Our goal here is a mean nearest-neighbour distance of 2.4988 Å for WSeS (Cm), within 0.0030 Å. We vary the share of W replaced by Nb and calculate each setting with PBE+D3(BJ) in VASP. The runs are limited to 0, 25, 50, 75 and 100 %, and nothing in between.

Running first at 25 %, we get 2.4561 Å. We're below the target, but with a single run we can't tell which direction helps. So we run at 0 % and get 2.4491 Å. That moves the value the wrong way, so we try 50 % on the opposite side and get 2.4586 Å. Good direction, too short a step. We go further, to 75 %, and get 2.4857 Å. We're heading the right way and need to go further, so we run 100 % and get 2.4999 Å. That falls inside the tolerance around the target, and we are done after five runs. Interpolating between our runs, exactly 2.4988 Å lies at about 98.1 %.

This table collects the runs described above, in the order we did them.

```
share replaced (%)  mean nearest-neighbour distance (Å)
25                                               2.4561
0                                                2.4491
50                                               2.4586
75                                               2.4857
100                                              2.4999
```